### Choosing among crystals of space group I4/mmm by mean nearest-neighbour distance

In this exercise, the mean nearest-neighbour distance of 12 crystals of space group I4/mmm is calculated one candidate at a time, using PBEsol in Quantum ESPRESSO 7.5, until one comes within 0.030 Å of 2.670 Å. For every candidate, the mean atomic mass is already known and is given in the following table.

```
candidate   mean atomic mass (u)
Zr2Ti3N5                   39.61
Nb7V                       87.66
Al4Co                      33.37
AuPdSn                    140.70
Ti4AlCu3                   51.14
Mg2CdPbF8                  43.35
Zn2CdBr4F2                 66.75
Ag8Sn                     109.07
Ag5I4F                    106.59
Sr3Ru2O7                   48.08
HfTi3H8                    27.51
BaIr2P2                   116.74
```

Previous work on crystals of space group I4/mmm shows that a higher mean atomic mass mostly comes with a larger mean nearest-neighbour distance, which gives us a sensible order in which to try the candidates.

The first candidate is HfTi3H8, whose mean nearest-neighbour distance comes out at 1.916 Å.

The value lies below the target, and the next choice is therefore Ag8Sn, with a higher mean atomic mass of 109.07 u. Its result is 2.862 Å.

The last two results, joined by a straight line, point to a mean atomic mass near 92.52 u. We therefore try Nb7V (87.66 u), the nearest remaining candidate, and obtain 2.790 Å.

From a straight line through the two most recent results, we need a mean atomic mass of about 51.98 u. Ti4AlCu3, with 51.14 u, is the closest of the remaining candidates and gives 2.697 Å.

Ti4AlCu3 meets the target with 2.697 Å, after four runs.